Calculations with PW91 in SIESTA were used to determine at which strain along [010] under uniaxial stress the mean nearest-neighbour distance of CuAg5Sn2 (Pmm2) came to 2.9066 Å, within 0.0010 Å. Runs were possible at -1, -0.5, 0, +0.5 and +1 % and at no intermediate or further settings.

The first value obtained, at +0.5 %, was 2.9280 Å. The value so far was too high. Since stretching a crystal usually moves its atoms apart, the next run used 0 %, which gave 2.9221 Å.

A linear estimate from the last two runs put the target at about -1.31 %, so the next run was made at the nearest available setting, -1 %. It gave 2.9067 Å. The result lay within the tolerance of the target, so the search for 2.9066 Å was complete after three runs.